Finding the biaxial strain in the (001) plane that gives Sr6ZnRu2O12 (C2/m) a wanted volume per atom

We want the volume per atom of Sr6ZnRu2O12 (C2/m) to come to 14.457 Å³, within 0.020 Å³, by changing the biaxial strain in the (001) plane. Calculations with PET-OMat-S in UPET show when it does. Keep in mind that runs can be done at 0, +0.75, +1.5 and +2.25 % and nowhere in between.

The first run, at 0 %, gives 14.324 Å³. The current value is too low. Since stretching a crystal usually gives it more volume, we choose +1.5 %, and the result is 14.588 Å³. From the last two runs, a linear estimate puts the target at about +0.76 %. At +0.75 %, the nearest available setting, the result is 14.453 Å³. This is within the tolerance, so the search stops here.